Searching among crystals that contain aluminium for a crystal with a chosen band gap

Which of 12 crystals that contain aluminium has a band gap of 1.38 eV, to within 0.10 eV? The band gap is calculated for one candidate after another with GLLB-SC in GPAW 26.7.0. All structures come from an earlier relaxation with r2SCAN. The table gives the known mean atomic mass of every candidate.

```
candidate          mean atomic mass (u)
Al3InAs4 (Amm2)                   61.93
Al5GaP6 (Cm)                      32.54
Al3InSb4 (Amm2)                   85.35
InAlN2 (Pna2_1)                   42.45
AlInP2 (Pmn2_1)                   50.94
Al5GaSb6 (Cm)                     77.93
AlAgO2 (P6_3/mmc)                 41.71
ScAlGa2N4 (Pm)                    33.43
AlGa2As3 (Imm2)                   65.20
AlIn2N3 (Cc)                      49.77
CaHfAl2O6 (R32)                   36.85
AlIn2N3 (Imm2)                    49.77
```

For crystals that contain aluminium, earlier results indicate that band gap mostly falls where mean atomic mass is higher. The search uses this to pick candidates.

A first calculation on AlGa2As3 yields 1.71 eV. Too high. Next is Al5GaSb6, whose mean atomic mass of 77.93 u is higher, with a result of 1.49 eV. Joining the last two results by a straight line gives a mean atomic mass of about 84.30 u. Al3InSb4, with 85.35 u, is nearest among those left and yields 1.38 eV. The search is complete after three runs, since this crystal meets the target.